At what biaxial strain in the (0001) plane does the mean nearest-neighbour distance of Sb2Te2Se (R-3m) come to 2.980 Å within 0.001 Å? I determined this with PBE+D3(BJ) calculations in VASP. The available runs cover -1.6, -0.8, 0, +0.8 and +1.6 % and nothing in between.

I start at 0 % and get 2.987 Å. At this point the value was too high, and it is known that stretching a crystal usually moves its atoms apart. Following that, I tried −1.6 %, which gave 2.972 Å. Drawing a straight line through the last two results puts the target at about −0.75 %. At −0.8 %, the nearest setting I can use, the result is 2.980 Å. This lies close enough to the target of 2.980 Å, and I stopped after three runs.